Dependence of the uniaxial stress of Ag4SbAs (P4mm) on strain along [100] under uniaxial stress

For Ag4SbAs (P4mm), the strain along [100] under uniaxial stress is varied until the uniaxial stress is within 0.1 GPa of −0.9 GPa. All runs use PET-OMat-S in UPET. No runs are provided outside the set -3, -1.5, +1.5 and +3 %.

At +3 %, the first calculation yields 1.3 GPa. +1.5 % is chosen next. The value so far is too high, and more stretching needs more tensile stress. The run with +1.5 % gives 0.6 GPa. A linear estimate based on the last two runs gives −1.7 %. The closest available setting is −1.5 %. It yields −0.5 GPa. Fitting a straight line to the last two results puts the target near −2.6 %. The run at −3 %, the closest available setting, gives −0.9 GPa. The result matches −0.9 GPa within the tolerance. The search ends after four runs.